I looked for the biaxial strain in its plane that brings the film height of TaWTe4 (single layer) to 3.823 Å, within 0.009 Å, using PET-OMat-S in UPET and trying one setting after another. The settings open to us are -2, -1, 0, +1 and +2 %, and no other values can be run.

The first run, at 0 %, gave 3.783 Å.

The value was too low. A single run says nothing about the direction, so the second run went to +1 %, where the result was 3.730 Å.

A straight line through the last two runs reaches the target at about -0.8 %, and the nearest setting available is -1 %, which gave 3.826 Å.

Since this lies within the tolerance, the search was complete after three runs.